We looked for the biaxial strain in the (001) plane at which AlGaBiAs (I2_12_12_1) has a mean nearest-neighbour distance of 2.554 Å, to within 0.002 Å, using PBEsol in VASP 6.6.1. Calculations could be set up at -2, -1, 0, +1 and +2 % and at no other settings.

At 0 %, the first calculation gave 2.539 Å. Because stretching a crystal usually moves its atoms apart and the last result was too low, the next setting followed directly: +1 %. Its run gave 2.547 Å. A straight line through the last two runs reached the target at about +1.9 %. The nearest available setting was +2 %, which gave 2.555 Å. It lay within the tolerance, and the search stopped there.